We look for the pressure that brings the band gap of RbPbBr3 (cubic perovskite) to 1.4 eV, with a tolerance of 0.1 eV. The calculations use PBE as implemented in GPAW. Runs can be carried out at 0, 2, 4 and 6 GPa but not in between or beyond these settings.

Our first run is at 0 GPa and gives 1.7 eV.

Next came 4 GPa, which gave 1.0 eV. It was chosen because the first run, made at the outermost setting, had produced a value that was too high, leaving only the settings on one side.

A linear estimate from the last two results puts the target near 1.7 GPa. We therefore run at 2 GPa, the closest available setting, and obtain 1.4 eV.

This is close enough to the target of 1.4 eV, within the tolerance, and the search ends after three runs.